Finding the biaxial strain in the (010) plane at which Y2O3 (P2_1/m) reaches a target volume per atom

To answer at which biaxial strain in the (010) plane the volume per atom of Y2O3 (P2_1/m) reaches 13.30 Å³ within 0.02 Å³, runs with LDA in CP2K are carried out. Only the settings -0.75, 0, +0.75 and +1.5 % were available for the runs.

With 0 % as the first setting, the result is 13.03 Å³. It is known that stretching a crystal usually gives it more volume. With the present value too low, the next run therefore uses +0.75 %, which yields 13.17 Å³. Drawing a straight line through the last two results puts the target at about +1.45 %, so the next run is at +1.5 %, the nearest setting available. It gives 13.31 Å³. With this value inside the tolerance, the search is complete after three runs.